Sought: the biaxial strain in the (001) plane that gives MnFe2Ni9 (Cmmm) a volume per atom of 11.336 Å³, within 0.010 Å³. All runs were made with MEAM in LAMMPS. No settings other than -0.8, 0, +0.8 and +1.6 % were considered in the calculations.

First, a run at 0 % is performed, giving 11.257 Å³.

The next run used +1.6 %, which gave 11.422 Å³. This setting was chosen on the side indicated by physics, since stretching a crystal usually gives it more volume and the preceding value was too low.

The target is estimated at about +0.77 % by a straight line through the two latest runs. The nearest setting that can be used is +0.8 %, and it gives 11.339 Å³.

The deviation from the target is within the tolerance. The search was therefore closed.

The following table lists every run described above, in the order of execution.

| strain (%) | volume per atom (Å³) |
|---|---|
| 0 | 11.257 |
| 1.6 | 11.422 |
| 0.8 | 11.339 |